### Tuning the Debye temperature of ZrB2 (P6/mmm) through the share of Zr replaced by Nb

Our task concerns ZrB2 (P6/mmm). We look for the share of Zr replaced by Nb at which its Debye temperature is 862.60 K, within 3.00 K. The calculations use PET-OMAD-S and run in UPET. Only the following settings can be chosen for a run: 0, 33.3, 66.7 and 100 %.

The first run is at 33.3 %. It gives 851.89 K.

We are too low. A single run cannot show the right direction. The second run, at 100 %, gives 810.15 K.

The last step went the wrong way. So we move to the other side, to 0 %. It gives 862.65 K.

The result is close enough to the target of 862.60 K. We can stop the search now.

The runs also allow an interpolation. It puts the setting for exactly 862.60 K at about 0.2 %.